Among 14 crystals of space group C222, one with a maximum zone-centre phonon frequency without LO shift of 421 cm⁻¹, within 10 cm⁻¹, is wanted. The calculations are done with PET-MAD-S 1.6 in UPET 0.3.1, candidate by candidate. The mean nearest-neighbour distance of each candidate is known from earlier calculations and is listed below.

```
candidate    mean nearest-neighbour distance (Å)
SiGePb2                                     2.90
NbAl6W2                                     2.63
Ta2WGe6                                     2.65
Zr3HfSi8                                    2.65
In8CuAg3                                    2.86
Ge2BiSb3Te8                                 3.00
Ge2BiSb3S8                                  2.70
YTaPb2F12                                   2.11
Al8Cu2PtRu                                  2.54
AuPdSn8                                     2.82
Ge2BiSb3Se8                                 2.82
HfTi3Si8                                    2.55
Zr2HfNbS8                                   2.49
WMo2Si6                                     2.56
```

Earlier results for crystals of space group C222 show that those with a larger mean nearest-neighbour distance mostly have a lower maximum zone-centre phonon frequency without LO shift. We use this to guide the choice of the next candidate.

The first candidate is SiGePb2, with a maximum zone-centre phonon frequency without LO shift of 209 cm⁻¹. That is too low. Moving to a smaller mean nearest-neighbour distance, we take HfTi3Si8, whose mean nearest-neighbour distance is 2.55 Å. Its result is 406 cm⁻¹. The linear estimate from the last two results is a mean nearest-neighbour distance of about 2.52 Å. The closest remaining candidate is Al8Cu2PtRu, with 2.54 Å, and it yields 353 cm⁻¹. With Al8Cu2PtRu, the value moved away from the target. The rule of thumb does not hold here, which means the mean nearest-neighbour distance is not all that counts. We continue. Since the result is below the target, we look for a smaller mean nearest-neighbour distance. Zr2HfNbS8, at 2.49 Å, gives 418 cm⁻¹. This crystal is the one we were looking for, so the search ends after four runs.